Screening crystals of space group Cm by their minimum optical phonon frequency

Here is our question. Which of 14 crystals of space group Cm has a minimum optical phonon frequency of 14.4 cm⁻¹, within 3.0 cm⁻¹? We calculate the minimum optical phonon frequency for one candidate at a time, using PET-OMat-S in UPET 0.3.1. We already know the bulk modulus for every candidate from earlier calculations. Here they are.

| candidate | bulk modulus (GPa) |
|---|---|
| Mg3HgSe2S2 | 48 |
| In5BiSb4 | 33 |
| HfTiSi3Ge | 122 |
| TaNbC2 | 299 |
| TaSi4Ge5 | 69 |
| TaNb2P3 | 191 |
| Zn2CdHgTe4 | 37 |
| Nb3Co6NiW3 | 224 |
| TiNbSiGe | 128 |
| Ga5BiSb4 | 41 |
| Al5GaAs3P3 | 73 |
| Ca4LiGaAs4 | 41 |
| Si4Ge3SnC2 | 95 |
| AlIn4BAs5P | 58 |

Earlier work on crystals of space group Cm gives us a hint. If the bulk modulus is higher, the minimum optical phonon frequency is mostly higher as well. We follow this hint when choosing.

The first candidate is Zn2CdHgTe4. Its minimum optical phonon frequency comes out as 22.5 cm⁻¹. The value lies above the target. The next candidate should have a lower bulk modulus. In5BiSb4 has 33 GPa, and it gives 14.1 cm⁻¹. This crystal is the one we wanted. The search ends after two runs.